The following question is considered: which of 11 crystals that contain rubidium has a formation energy of -2.905 eV/atom, within 0.070 eV/atom? The formation energy is obtained with PBEsol in SIESTA, one candidate after another. For all candidates the mean atomic mass is known in advance. The values are given in the following table.

| candidate | structure | mean atomic mass (u) |
|---|---|---|
| Rb2IBrO6 | Cm | 47 |
| CsRbLi4Cl6 | C2/m | 38 |
| CsRbCuBr4 | I-4m2 | 86 |
| Rb2LiMnF6 | Fm-3m | 35 |
| CsRbSnI6 | F-43m | 122 |
| Rb2Cu2TeSe | P4mm | 84 |
| RbSrLaWO6 | F-43m | 59 |
| CsRbGeI6 | F-43m | 117 |
| CsRbSr2I6 | P4/mmm | 116 |
| Rb2TiBr2Cl4 | Imm2 | 58 |
| RbZrBr3 | P6_3/mmc | 83 |

Among crystals that contain rubidium, earlier results indicate that the formation energy is mostly higher where the mean atomic mass is higher. The candidates are selected with this in mind.

The search begins with CsRbGeI6, and its formation energy is found to be -1.131 eV/atom.

To lower the result, a crystal with a lower mean atomic mass is required, and CsRbLi4Cl6, with 38 u, is selected. It gives -2.070 eV/atom.

This result is too high, so a crystal with a lower mean atomic mass is taken next: Rb2LiMnF6, with a mean atomic mass of 35 u. It gives -2.889 eV/atom.

The result lies within the tolerance of the target, so this is the crystal that was looked for, and the search is concluded after three runs.